Which of the 9 films that contain caesium has a surface energy of 0.14 J/m²? A result within 0.01 J/m² is accepted, and the surface energy is obtained for each candidate separately from PET-OMat-S calculations in UPET.

Earlier calculations give the mean nearest-neighbour distance of the candidates, which is tabulated below.

| candidate | crystal structure | film | mean nearest-neighbour distance (Å) |
|---|---|---|---|
| CsPbBr3(100) | I4/mcm | 8.3 Å | 3.05 |
| Cs2Mo(001) | Pnma | 6.3 Å | 4.02 |
| CsCuO(100) | Cmcm | 8.9 Å | 2.25 |
| Cs2ZrI6(111) | Fm-3m | 20.0 Å | 3.17 |
| Cs2Te3(110) | Cmc2_1 | 6.9 Å | 3.21 |
| Cs2CdCl4(100) | I4/mmm | 13.4 Å | 2.89 |
| Cs2SnI4Br2(110) | Imm2 | 20.6 Å | 3.07 |
| Cs4PBr(11-20) | R-3m | 12.5 Å | 3.46 |
| Cs2PdPt2Se4(110) | Fmmm | 8.6 Å | 2.72 |

The selection is guided by earlier results for films that contain caesium, in which a larger mean nearest-neighbour distance mostly accompanies a lower surface energy.

The search is begun with CsPbBr3(100), for which 0.08 J/m² is obtained. As the result is too low, Cs2CdCl4(100) is taken next, its mean nearest-neighbour distance of 2.89 Å being smaller. The calculation gives 0.14 J/m². Since the target of 0.14 J/m² is met within the tolerance, this crystal is taken as the answer.